# A work function to order: picking from films that contain nitrogen

Among 11 films that contain nitrogen, we look for one whose work function is 4.236 eV, give or take 0.090 eV, using PBE in GPAW to calculate one candidate after another. The table shows the mean nearest-neighbour distance for every candidate, taken from earlier calculations.

| candidate | crystal structure | film | mean nearest-neighbour distance (Å) |
|---|---|---|---|
| TaVN(100) | P4/nmm | 4.6 Å | 2.03 |
| VN(11-20) | WC type | 8.2 Å | 2.00 |
| Nb4N5(001) | I4/m | 8.6 Å | 2.06 |
| Ca2N(11-20) | R-3m | 5.4 Å | 2.25 |
| WSiN2(11-20) | P3m1 | 7.2 Å | 1.84 |
| TaNbN2(100) | Amm2 | 13.3 Å | 2.18 |
| WN(11-20) | WC type | 4.3 Å | 2.11 |
| FeCoN(100) | Pmn2_1 | 4.2 Å | 1.85 |
| Hf2TiN3(001) | I4/mmm | 6.7 Å | 2.16 |
| Ta2W3N5(11-20) | – | 7 Å, Ta at the surface | 2.14 |
| Cs4NF(010) | C2/m | 6.8 Å | 2.70 |

Within films that contain nitrogen, earlier results link a larger mean nearest-neighbour distance to a smaller work function in most cases. That link steers the choice.

Calculated first, Ta2W3N5(11-20) yields a work function of 4.423 eV. The value is above the target, so the next choice is TaNbN2(100), with a larger mean nearest-neighbour distance of 2.18 Å, and it gives 4.183 eV. The value lies within the tolerance, which makes this crystal the answer to the search.